### Targeting a given band gap within crystals that contain gallium

Among 8 crystals that contain gallium, we seek one whose band gap is 1.48 eV within 0.03 eV, calculating candidates one by one with PBE+D3(BJ)+SOC in SIESTA 5.4.2. The calculations rest on structures relaxed earlier with PBE.

The mean atomic mass of each candidate is already known and listed below.

```
candidate    structure  mean atomic mass (u)
GaInP2          Pmc2_1                 61.62
GaIn3AsP3           Cm                 72.75
GaIn3P4          P-4m2                 67.26
Al3GaAsP3           Cm                 39.81
AlGaIn2AsP3         Cm                 61.77
GaInN2          Pmn2_1                 53.14
GaInN2          Pmc2_1                 53.14
GaInSb2         Pmc2_1                107.02
```

Within crystals that contain gallium, those with a higher mean atomic mass have mostly shown a smaller band gap in earlier results, and the selection follows this rule.

First, AlGaIn2AsP3 is calculated, giving a band gap of 0.80 eV.

A value that is too low calls for a lower mean atomic mass, so Al3GaAsP3, whose mean atomic mass is 39.81 u, is calculated next, giving 1.50 eV.

This is the crystal sought, and the search ends.